The question is which biaxial strain in the (001) plane gives MgTiO3 (C2/m) a volume per atom of 11.126 Å³, allowing a deviation of 0.030 Å³. I answer it with MACE 0.3.16, at the MACE-MPA-0+D3(BJ) level. Only the settings 0, +1.5, +3 and +4.5 % are open to calculation.

Beginning with 0 %, I get 10.585 Å³. Because stretching a crystal usually gives it more volume, a value that is too low tells me which side to search. I choose +1.5 % and obtain 10.771 Å³. A linear estimate from the last two runs puts the target near +4.4 %. I run at +4.5 %, the closest available setting, and get 11.116 Å³. The result falls inside the tolerance, and I stop the search at this point.